Exercise: at which strain along [100] under uniaxial stress does the mean nearest-neighbour distance of CoAs2 (Pnnm) reach 2.3557 Å, within 0.0004 Å? Calculations with PBE in VASP 6.6.1 answer this. We may compute the crystal at -1, 0, +1 and +2 % and at no other setting.

Run 1, at 0 %, gives 2.3529 Å. With the value too low and given that stretching a crystal usually moves its atoms apart, the search moves to +2 %. Result: 2.3589 Å. Drawing a straight line through the last two points puts the target near +0.9 %. We run the nearest setting, +1 %, and get 2.3559 Å. This lies within the tolerance, so the search ends after three runs.